## Picking a crystal from crystals of four elements by its maximum zone-centre phonon frequency without LO shift

We search 16 crystals of four elements for a maximum zone-centre phonon frequency without LO shift of 378.6 cm⁻¹, within 20.0 cm⁻¹, running r2SCAN in VASP 6.6.1 for one candidate at a time.

Earlier calculations give the following values of volume per atom for the candidates:

| candidate | structure | volume per atom (Å³) |
|---|---|---|
| Ba2TlPCl2 | P-6m2 | 34.848 |
| YSc2InN4 | I4/mmm | 12.654 |
| VCd2SbAs4 | Pmm2 | 27.002 |
| SrLaAlO4 | I4mm | 12.669 |
| Ga2BSbAs2 | P3m1 | 21.285 |
| Ba2SnPbO6 | Fm-3m | 14.989 |
| Ca2MgPN | P4/mmm | 18.702 |
| Be2Cd3Se4S | I-4m2 | 23.047 |
| LuMgNO | P4/mmm | 11.923 |
| GaIn3As3N | Pmm2 | 23.334 |
| AlInSbP | Pmm2 | 27.248 |
| Al2GaInP4 | P3m1 | 21.665 |
| AlIn3As2P2 | Pmm2 | 25.550 |
| Cu2HgSiSe4 | I-42m | 22.553 |
| K2PtI3Br | Amm2 | 40.134 |
| MgHgTeSe | Pmm2 | 31.086 |

Among crystals of four elements, a larger volume per atom has mostly gone with a lower maximum zone-centre phonon frequency without LO shift in earlier results, and this guides which candidate we try.

1. The first candidate is Ca2MgPN, with a maximum zone-centre phonon frequency without LO shift of 590.4 cm⁻¹.
2. The last value is too high. A larger volume per atom points to MgHgTeSe, at 31.086 Å³, which gives 272.9 cm⁻¹.
3. Following a straight line through the last two points, we look for a volume per atom near 26.963 Å³. That leads to VCd2SbAs4 (27.002 Å³), with a result of 335.3 cm⁻¹.
4. A straight line through the last two results puts the target at a volume per atom of about 24.168 Å³. Of the remaining candidates, GaIn3As3N comes closest, with 23.334 Å³, and gives 404.5 cm⁻¹.
5. Drawing a straight line through the two latest results gives a volume per atom of about 24.707 Å³. We take AlIn3As2P2, at 25.550 Å³ the closest of those left, and get 377.1 cm⁻¹.

This crystal meets the target, and the search ends after five runs.